Candidates: 11 crystals of space group Cm. Target maximum zone-centre phonon frequency without LO shift 207.17 cm⁻¹ ± 20.00 cm⁻¹. One calculation per candidate, PET-OMAD-S, UPET 0.3.1.

From earlier calculations, mean nearest-neighbour distance is already available for each candidate:

| candidate | mean nearest-neighbour distance (Å) |
|---|---|
| YAlInN3 | 2.023 |
| Nb2MoSi4Ge2 | 2.649 |
| In6SbP5 | 2.565 |
| Zn3Cd3Te5S | 2.594 |
| Ge7Sn3C2 | 2.280 |
| Al2Ga2SbN3 | 1.976 |
| ZnCd2Hg2S5 | 2.447 |
| Al3In2Sb2N3 | 2.107 |
| In7Sb4As3 | 2.701 |
| InTlN2 | 2.178 |
| In3SbAs2 | 2.666 |

The choice of candidates relies on earlier results for crystals of space group Cm, in which a larger mean nearest-neighbour distance has mostly come with a lower maximum zone-centre phonon frequency without LO shift.

The first candidate, Ge7Sn3C2, gives 607.65 cm⁻¹. Too high, so the search moves to a larger mean nearest-neighbour distance. In7Sb4As3, with 2.701 Å, gives 205.83 cm⁻¹. Accepted as the crystal looked for. Total: two runs.